Exercise: at which share of Si replaced by Ge does the density of Si2As2O (Cmc2_1) reach 4.278 g/cm³, within 0.060 g/cm³? We answer this with calculations using PBE+D3 in SIESTA 5.4.2. The allowed settings are 0, 25, 50, 75 and 100 %. We cannot run a calculation at any other setting.

The first setting is 0 %. The value there is 3.677 g/cm³.
The first run used a setting at one end of the range, and its value is too low. Only settings on one side remain. The next run uses 50 %. It gives 4.257 g/cm³.
This meets the target of 4.278 g/cm³ within the tolerance. The search took two runs.